Searching crystals that contain ruthenium for a chosen density

The target is a density of 7.7 g/cm³, within 0.1 g/cm³. The candidates are 9 crystals that contain ruthenium. One candidate at a time is calculated with PET-OMat-S in UPET.

The following table lists each candidate with its mean atomic mass.

```
candidate            mean atomic mass (u)
Ru2P (antifluorite)                    78
IrRuSi2 (P4/mmm)                       87
NiRuMo6 (Pm-3)                         92
PtRu2 (Immm)                          132
YRhRu2Si2 (Cmmm)                       75
Ru3Mo3SiGe2 (P-6)                      85
AlRu2Mo (Heusler)                      81
FeRuO3 (R3m)                           41
Ru2Sb2TeS (P2_1)                      101
```

This search draws on earlier results for crystals that contain ruthenium. In those, the density was mostly higher when the mean atomic mass was higher. The next candidate is chosen accordingly. The calculation for AlRu2Mo comes first. Its density is 9.5 g/cm³. This is above the target. The next candidate should have a lower mean atomic mass. The choice is YRhRu2Si2 (75 u), which gives 7.7 g/cm³. The crystal matches the target within the tolerance. No further candidates are needed.